Finding a target ionisation energy among films that contain arsenic

We search among 15 films that contain arsenic for one with an ionisation energy of 7.585 eV within 0.100 eV, computing one candidate after the other with PBEsol in Quantum ESPRESSO.

From earlier calculations we already know the band gap of every candidate. The table collects these values.

| candidate | crystal structure | film | band gap (eV) |
|---|---|---|---|
| CaAlAs(11-20) | P3m1 | 4.0 Å | 0.6 |
| BAs(110) | – | 14 Å, As at the surface | 0.2 |
| In5As2P3(11-20) | R3m | 6.3 Å | 0.5 |
| GaIn4As4P(100) | I-4m2 | 4.2 Å | 1.2 |
| Al3Ga2As5(11-20) | R3m | 4.0 Å | 1.7 |
| Mg2As2O7(110) | C2/m | 15.3 Å | 3.3 |
| Al4SbAs2P(11-20) | R3m | 4.1 Å | 1.8 |
| Al2In3Sb4As(11-20) | R3m | 4.4 Å | 1.3 |
| Al3Ga3Sb2As3P(010) | Cm | 18.4 Å | 0.6 |
| AlGaAsN(11-20) | P3m1 | 5.4 Å | 0.5 |
| ScAsO4(110) | I4_1/amd | 9.5 Å | 3.2 |
| GaIn2As3(100) | Imm2 | 8.4 Å | 0.9 |
| Cd2AsCl(11-20) | P3m1 | 4.4 Å | 1.8 |
| AlInAs2(11-20) | R3m | 4.2 Å | 1.7 |
| Al2Ga4SbAsP4(11-20) | – | 8 Å, As at the surface | 0.9 |

For films that contain arsenic, earlier results link a larger band gap mostly to a higher ionisation energy. We pick candidates with this in mind.

1. A first calculation for Cd2AsCl(11-20) yields 5.586 eV.
2. We need a larger band gap and take Mg2As2O7(110), with 3.3 eV. It returns 7.607 eV.

With 7.607 eV, Mg2As2O7(110) answers the question after two runs.